Out of 11 crystals of space group Pnma, which one has a band gap of 2.7 eV, within 0.2 eV? We calculate band gap one candidate at a time with HSE03 in VASP. All structures had already been relaxed with r2SCAN before these calculations. We already have the mean atomic mass for every candidate, listed below.

```
candidate,mean atomic mass (u)
GaInO3,46.5
ZrPdSi,75.2
ScGaO3,32.5
NaSbO3,38.5
ZrPtSi,104.8
HfPdSi,104.3
TiO2,26.6
YGaO3,41.3
LiVPO5,21.1
AlSiP3,29.6
AlGaO3,28.9
```

Earlier results for crystals of space group Pnma show that those with a higher mean atomic mass mostly have a smaller band gap. We can use that to guide the choice.

We start with HfPdSi, and its band gap comes out at 0.0 eV. Too low. Next is ZrPdSi, whose mean atomic mass is lower at 75.2 u, and it gives 0.0 eV. This is too low. A crystal with a lower mean atomic mass is next. This is NaSbO3, with a mean atomic mass of 38.5 u. It gives 2.7 eV. That matches the target of 2.7 eV within the tolerance, so this crystal is the one we wanted.